This workflow looks for the share of Ti replaced by Cr that brings the net spin moment per atom of TiFeS2 (P-3m1) to 0.560 μB, with a tolerance of 0.050 μB. The calculations use PBE in GPAW. The set of settings for which runs can be carried out is fixed to 0, 25, 50 and 100 %.

At 25 %, the first calculation gives 0.765 μB. The result lies above the target. With only one run, the direction is not yet known, so the next run is placed at 100 %. It gives 1.500 μB. A linear estimate from the last two results places the target near 4 %. The next run is therefore at 0 %, the closest setting available, and it gives 0.547 μB. This result is within the tolerance, so the search ends here.